This study searches for the biaxial strain in the (001) plane that brings the volume per atom of MnNi2Sb (Pm-3m) to 13.582 Å³, to within 0.010 Å³, using PBEsol calculations in VASP. Runs can be performed at -3.6, -2.4, -1.2 and 0 %, and at no settings in between.

The first run, at 0 %, gives 13.812 Å³.

At this point the result is too high. It is known that stretching a crystal usually gives it more volume. This points the search toward -1.2 %, where the value is 13.737 Å³.

From the last two runs, a linear estimate puts the target at about -3.7 %. The closest setting available is -3.6 %, and there the result is 13.589 Å³.

The result lies within the tolerance, and the search is complete after three runs.